Matching a set maximum zone-centre phonon frequency without LO shift within crystals that contain tin

For 12 crystals that contain tin, the question is which one has a maximum zone-centre phonon frequency without LO shift of 712 cm⁻¹, give or take 20 cm⁻¹. The maximum zone-centre phonon frequency without LO shift of each candidate is calculated in turn with MACE-MPA-0 in MACE. The table below lists the volume per atom of each candidate, taken from earlier calculations.

| candidate | volume per atom (Å³) |
|---|---|
| Si2GeSnC2 (Imm2) | 15.24 |
| SnPbBi2O6 (R32) | 17.54 |
| Cd2Sn2TeSeS2 (Pmm2) | 25.93 |
| CoAuSn8 (C222) | 24.25 |
| Ba2Sn2SO5 (Pmmm) | 16.72 |
| Si6Ge5Sn (P3m1) | 22.70 |
| Ti3Sn (Cu3Au type) | 18.00 |
| Pd3Sn (Cu3Au type) | 16.70 |
| GeSn6C (Pm) | 28.79 |
| HgSnPb4Te6 (P-3m1) | 33.87 |
| BaAl2SnO6 (R32) | 11.63 |
| BaSrSn2Se6 (Imm2) | 29.74 |

Guided by earlier results for crystals that contain tin, the search assumes that a larger volume per atom mostly means a lower maximum zone-centre phonon frequency without LO shift.

1. The first candidate is GeSn6C, and its maximum zone-centre phonon frequency without LO shift comes out as 463 cm⁻¹.
2. Too low. The search turns to Si6Ge5Sn, whose volume per atom of 22.70 Å³ is smaller, and finds 410 cm⁻¹.
3. Contrary to the rule of thumb, Si6Ge5Sn took the value further from the target. Clearly volume per atom does not decide everything, and the search continues. Since the value is below the target, a candidate with a smaller volume per atom is chosen: BaAl2SnO6, at 11.63 Å³. Its result is 722 cm⁻¹.

That makes it the crystal sought, and the search stops after three runs.